## LiGe2BiO6 (P4/mmm): pressure required for a given minimum direct gap

Task: find the pressure at which the minimum direct gap of LiGe2BiO6 (P4/mmm) reaches 3.7 eV, within 0.1 eV. Calculations use r2SCAN in the unnamed plane-wave code. Calculations are restricted to the settings 0, 3, 6, 9 and 12 GPa.

A first run at 9 GPa gives a value of 3.5 eV. Since the value is too low and one run does not show the trend, the next run is at 6 GPa. Result: 3.3 eV. A straight line through the last two runs reaches the target at about 12.0 GPa. The nearest available setting, 12 GPa, gives 3.7 eV. The search ends here, since the result is close enough to the target. Total: three runs.